At what biaxial strain in the (001) plane does the volume per atom of CoPdSi2 (P2_1) come to 12.423 Å³, within 0.010 Å³? Calculations with MACE-MPA-0 in MACE answer this. The available settings are limited to -0.5, 0, +0.5 and +1 %.

Our first try is at 0 %, which gives 12.351 Å³. Our current value is too low, and stretching a crystal usually gives it more volume. The search therefore moves to +0.5 %, which gives 12.393 Å³. A linear estimate from the last two runs points to about +0.86 %. The nearest setting we can use is +1 %, and it gives 12.446 Å³. Between the neighbouring settings +0.5 % and +1 %, the results bracket the target of 12.423 Å³, but neither lies within the tolerance. So no available setting works here. The nearest is +1 %, giving 12.446 Å³, and a straight line between the two results suggests the target would be met at about +0.78 %.

The following table gathers every run described so far, listed in the order they were made.

\begin{tabular}{lr}
\hline
strain (\%) & volume per atom (Å³) \\
\hline
0 & 12.351 \\
0.5 & 12.393 \\
1 & 12.446 \\
\hline
\end{tabular}